**Tuning the volume per atom of La4TeSO4 (Cmmm) through the biaxial strain in the (100) plane**

The volume per atom of La4TeSO4 (Cmmm) is to be brought to 20.692 Å³, within 0.030 Å³, by choosing the biaxial strain in the (100) plane. Calculations use PBEsol in the unnamed plane-wave code. Only the settings -0.8, 0, +0.8 and +1.6 % are available for calculation.

Starting at 0 %, the result is 20.467 Å³. The search has so far given a value that is too low. We used the fact that stretching a crystal usually gives it more volume to choose the next setting. That setting is +0.8 %. The result is 20.699 Å³. With 20.699 Å³, the run at +0.8 % meets the target of 20.692 Å³. The search used two runs. Interpolation between the runs puts exactly 20.692 Å³ at about +0.776 %.